We search 8 crystals that contain magnesium for a degree of spin polarisation near the Fermi level of 60.28 %, within 2.00 %, calculating one candidate after another with PBEsol in VASP. Before these calculations, the structures had been relaxed with PBE. Here is the mean atomic mass of every candidate, which we know beforehand.

```
candidate,mean atomic mass (u)
MgFeO3 (R-3),26
Sr2MgReO6 (Fm-3m),48
MgMnSn2H6 (Amm2),32
MgFeO2 (P4/mmm),28
MgFeSn2H6 (Amm2),32
Sr2MgIrO6 (Fm-3m),49
SrMgVO4 (I4mm),32
MgCu3O4 (P-43m),35
```

In earlier results for crystals that contain magnesium, the degree of spin polarisation near the Fermi level was mostly lower where the mean atomic mass was higher. This tells us which candidate to try next.

The first calculation, for Sr2MgIrO6, gives a degree of spin polarisation near the Fermi level of 0.88 %. Too low, which points to a lower mean atomic mass. MgMnSn2H6, at 32 u, gives 39.67 %. Below the target, so a lower mean atomic mass is next: MgFeO3 with 26 u. Result: 100.00 %. Too high. We move to a higher mean atomic mass and take MgFeO2, with 28 u, which gives 59.39 %. MgFeO2 meets the target with 59.39 %, after four runs.